The search covers 13 crystals that contain tellurium and seeks an effective electron mass of 0.106 mₑ, within 0.020 mₑ. Each step is one PBE calculation in GPAW 26.7.0. Each candidate's minimum direct gap, as found in earlier calculations, is given in the table.

```
candidate    structure  minimum direct gap (eV)
Mg4TeSe2S           Pm                      1.9
BiSbTe2Se           Cm                      0.4
Mg4HgTe5          Imm2                      1.4
Zn2CdHgTe4       P-42m                      0.3
Tl6TeO6            R-3                      1.6
Mg4TeSe3          P3m1                      1.7
ZnCd2Te3            Cm                      0.6
MgZn5Cd2Te8       P3m1                      0.9
Pb6Te3SeS2        P31m                      1.0
Li2Al2TeSe3         C2                      2.6
Mg3Te2Se          C222                      1.2
MgZnTe2O8           P2                      1.1
MgZnBeTe3         P3m1                      1.7
```

Guide: among crystals that contain tellurium, earlier results link a larger minimum direct gap with a larger effective electron mass in most cases.

Pb6Te3SeS2 is calculated first and gives 0.945 mₑ. Too high, so next a crystal with a smaller minimum direct gap: Zn2CdHgTe4, at 0.3 eV. It gives 0.035 mₑ. The last two results give a linear estimate of about 0.4 eV for the minimum direct gap. Among the rest, BiSbTe2Se (0.4 eV) is nearest. It gives 0.113 mₑ. This matches the target of 0.106 mₑ, so this crystal is the one sought. The search ends after three runs.